At which pressure does the mean nearest-neighbour distance of HfSnSe2S2 (Pm) come to 2.5850 Å, within 0.0010 Å? Calculations with rev-vdW-DF2 in CP2K are used to answer this. Runs can be performed at 0, 1, 2, 3 and 4 GPa, and at no other setting.

The first run, at 0 GPa, gives 2.5983 Å. It is known that pressure usually brings the atoms closer together. As the value was too high, the search moved to 2 GPa, and the result was 2.5922 Å.

From a straight line through the two latest runs, the target lies at about 4.4 GPa. The nearest setting available is 4 GPa. It gives 2.5822 Å. A straight line through the last two runs reaches the target at about 3.4 GPa. The nearest available setting is 3 GPa, which gives 2.5873 Å. The target of 2.5850 Å falls between the results for 3 GPa and 4 GPa, which are neighbouring settings. Both results miss it by more than the tolerance. The nearest is 3 GPa, which gives 2.5873 Å. On a straight line between the two, the target corresponds to roughly 3.5 GPa.